**Lattice parameter c of Y2ScCu3O6 (C2/m) as a function of share of Cu replaced by Ag**

Which share of Cu replaced by Ag gives Y2ScCu3O6 (C2/m) a lattice parameter c of 5.975 Å, to within 0.020 Å? Calculations with PBEsol in the unnamed plane-wave code are used to find out. Consider only 0, 33.3, 66.7 and 100 %, since runs at any other setting are not possible here.

Start with 100 %. The result is 6.435 Å. At the outermost setting the value is too high. The remaining candidates all lie on one side, and the next is 33.3 %. This run gives 6.129 Å. The change was in the right direction but insufficient. Continuing to 0 % gives 5.968 Å. The value is accepted. In total, three runs were made.